**Selecting one of the crystals that contain magnesium by its band gap**

Target: a band gap of 2.39 eV, within 0.10 eV. Candidates: 11 crystals that contain magnesium. Each is calculated with G0W0@PBE in VASP, one at a time. All structures had first been relaxed using PBEsol. For each candidate, the mean atomic mass is known in advance. The values are:

| candidate | structure | mean atomic mass (u) |
|---|---|---|
| MgZnTl2H6 | Fm-3m | 50.4 |
| MgZn3O4 | Cm | 35.6 |
| MgZnW2O8 | P2 | 48.8 |
| CsMgAgSe2 | P-4m2 | 84.6 |
| MgZnTeSe | Pmm2 | 74.1 |
| K2MgH4 | I4/mmm | 15.2 |
| MgHgSe2 | P-4m2 | 95.7 |
| MgCdTe2 | R3m | 98.0 |
| BaMgS2 | R-3m | 56.4 |
| Mg3AsP | Cmme | 35.8 |
| Mg3CdO4 | Amm2 | 31.2 |

The choice is guided by earlier results for crystals that contain magnesium. In these, the band gap is mostly smaller where the mean atomic mass is higher.

K2MgH4 is calculated first. The band gap is 5.80 eV. To bring the value down, a crystal with a higher mean atomic mass is chosen. This is CsMgAgSe2 (84.6 u), which gives 1.01 eV. A straight line through the last two results puts the target at a mean atomic mass of about 64.6 u. Of those left, BaMgS2 is nearest, with 56.4 u. It gives 3.08 eV. Drawing a straight line through the last two results gives a mean atomic mass near 65.8 u. Next is MgZnTeSe, with 74.1 u. It gives 2.32 eV. This crystal is the one that was looked for.